The task: find one of 9 films that contain oxygen whose maximum atomic spin moment is 0.44 μB, within 0.05 μB. We calculate candidates one by one with PBE in GPAW 26.7.0.

The table below shows the density of states near the Fermi level for each candidate, taken from earlier calculations.

| candidate | crystal structure | film | DOS within 0.2 eV of the Fermi level (states/eV per atom) |
|---|---|---|---|
| V2O3(0001) | R-3c | 9.6 Å | 0.516 |
| Na2CuO2(010) | Immm | 4.5 Å | 0.265 |
| Mn2CoO3(110) | – | 9 Å, Co at the surface | 0.600 |
| TiVO4(100) | I-4m2 | 5.7 Å | 0.249 |
| MgCu2O3(010) | Pmmn | 9.5 Å | 0.406 |
| TiRuO4(100) | Cmmm | 6.5 Å | 0.439 |
| VWO4(100) | Cmmm | 6.6 Å | 0.294 |
| Sr2CrO4(001) | I4/mmm | 6.4 Å | 0.460 |
| Zn2CuO3(110) | – | 10 Å, Cu at the surface | 0.328 |

Among films that contain oxygen, a higher density of states near the Fermi level mostly goes with a larger maximum atomic spin moment, as earlier results show. This guides our next pick.

First we calculate V2O3(0001). We get 1.72 μB. Too high. TiRuO4(100) has a lower density of states near the Fermi level, 0.439 states/eV per atom. Its result is 1.31 μB. Fit a straight line to the last two results. The target sits at a density of states near the Fermi level of about 0.276 states/eV per atom. Na2CuO2(010), with 0.265 states/eV per atom, is the best match left and yields 0.42 μB. Na2CuO2(010) meets the target with 0.42 μB. The search takes three runs.